Among 9 crystals of space group Fmmm, the task is to find one with a density of 5.4 g/cm³, within 0.4 g/cm³. The density is calculated with PBE in VASP, one candidate at a time.

The known mean atomic mass of all candidates is listed below.

```
candidate  mean atomic mass (u)
NaH4                          5
Ca3Si2N                      32
WC                           98
Be2CdS                       41
Li                            7
Pb                          207
MgZr2O3                      42
AlAs4                        65
Sr2NbH4                      39
```

Earlier results for crystals of space group Fmmm show that those with a higher mean atomic mass mostly have a higher density. This guides the choice of candidates.

First, Be2CdS is calculated, giving 3.9 g/cm³. That is too low. A candidate with a higher mean atomic mass is needed, so AlAs4 (65 u) comes next and gives 5.5 g/cm³. The result lies within the tolerance, which makes this the crystal the search set out to find.